The aim is to find, among 11 crystals of three elements, one with a volume per atom of 12.3 Å³, to within 0.7 Å³. Candidates are calculated one after another with PBEsol, using VASP. The table below gives the known mean atomic mass of each candidate.

```
candidate  structure  mean atomic mass (u)
LaY2N3         P-3m1                  59.8
TiCrO3           R-3                  29.6
ScZrHf2         Pmm2                 123.3
Ti2IrSi2      P4/mbm                  68.8
Ta4NbN5         Amm2                  88.7
CeRh2P2       P4/nmm                  81.6
NaNbO3           R3c                  32.8
Cs2CuO2       I4/mmm                  72.3
KSn2As2         R-3m                  85.3
Sr3GeSe         P3m1                  82.9
SrCeO3          P3m1                  55.1
```

Among crystals of three elements, a higher mean atomic mass has mostly gone with a larger volume per atom in earlier results. The search uses this to pick candidates.

The first candidate is TiCrO3, with a volume per atom of 9.8 Å³.

The result is too low. We move to a crystal with a higher mean atomic mass, NaNbO3 (32.8 u), which gives 11.9 Å³.

Since this lies within the tolerance, the search ends with this crystal.